**Finding the thickness of a film with (10-10) faces that gives AlN (wurtzite) a target mean nearest-neighbour distance**

At which thickness of a film with (10-10) faces does the mean nearest-neighbour distance of AlN (wurtzite) come to 1.8595 Å, within 0.0030 Å? To answer this, PET-OMat-S calculations are run in UPET 0.3.1 at several settings. Only the settings 5.4, 8.1, 10.8 and 13.5 Å can be computed.

Starting at 8.1 Å, the calculation returns 1.8312 Å.

The result lies below the target. With only one run, the direction is not yet known, so the next run is placed at 13.5 Å. It gives 1.8595 Å.

With this result inside the tolerance, the workflow stops, having used two runs in total.